### Identifying a crystal with a target density among crystals that contain carbon

The task was to identify which of 11 crystals that contain carbon has a density of 4.20 g/cm³ within 0.20 g/cm³. The density was computed successively for individual candidates with PBE in the unnamed code.

For all candidates, the mean atomic mass is known in advance, as listed below.

| candidate | mean atomic mass (u) |
|---|---|
| Ta2C3 (P-3m1) | 80 |
| ZrC (wurtzite) | 52 |
| Si2C (Fmmm) | 23 |
| Na2GaOsC6N6 (Fm-3m) | 29 |
| GaPdC2N2 (P6/mmm) | 38 |
| Sn4C (P-3m1) | 97 |
| Zn3C4 (Pm-3m) | 35 |
| Si5C3 (P-43m) | 22 |
| Na2CO3 (P6_3/mmc) | 18 |
| Be3OsC2 (P6/mmm) | 40 |
| Si3C2 (P-6m2) | 22 |

The choice of candidates was guided by earlier results for crystals that contain carbon, in which a higher mean atomic mass mostly goes with a higher density.

1. The first candidate, ZrC, gives a density of 5.55 g/cm³.
2. Since the result is too high, Be3OsC2, whose mean atomic mass is lower at 40 u, was calculated next, giving 4.25 g/cm³.

As this value matches the target within the tolerance, the search ends with this crystal, after two runs in total.